The question addressed here is at which biaxial strain in the (100) plane the mean nearest-neighbour distance of AlGaInSb3 (Imm2) comes to 2.7007 Å, allowing a deviation of 0.0020 Å. Calculations with PBEsol, run in the unnamed plane-wave code, are used to answer it. Runs can be carried out at -2, -1, 0, +1 and +2 % and at no other settings.

The search begins at 0 %, where the result is 2.6895 Å.

The value so far was too low, and since stretching a crystal usually moves its atoms apart, the search moved to +2 %, which gave 2.7104 Å.

Drawing a straight line through the two most recent results puts the target at about +1.1 %. The closest setting that can be used is +1 %, which gives 2.7007 Å.

This meets the target of 2.7007 Å within the tolerance, and the search stopped after three runs in total.